## Searching crystals of space group P3m1 that contain selenium for a crystal with a target Debye temperature

The task was to identify, among 9 crystals of space group P3m1 that contain selenium, a crystal with a Debye temperature of 178.38 K ± 3.00 K. I calculated candidates one by one using PBEsol in Quantum ESPRESSO 7.5. Below, each candidate is shown with its mean atomic mass, known in advance.

| candidate | mean atomic mass (u) |
|---|---|
| MgZnSe2 | 61.9 |
| ZnCdSe2 | 83.9 |
| Mg3TeSeS | 51.9 |
| MgHgSe2 | 95.7 |
| MgCdSe2 | 73.7 |
| MgCdHgSe3 | 95.7 |
| Cd3HgSeS3 | 89.1 |
| MgZn5Se6 | 68.8 |
| Be5CdSe6 | 52.6 |

To choose among the candidates, I rely on earlier results for crystals of space group P3m1 that contain selenium, which show that those with a higher mean atomic mass mostly have a lower Debye temperature.

I started with Be5CdSe6 and obtained 366.10 K. To bring the value down, I picked MgCdHgSe3, with a higher mean atomic mass (95.7 u), and got 177.03 K. That matches the target of 178.38 K within the tolerance, so this is the crystal I was after.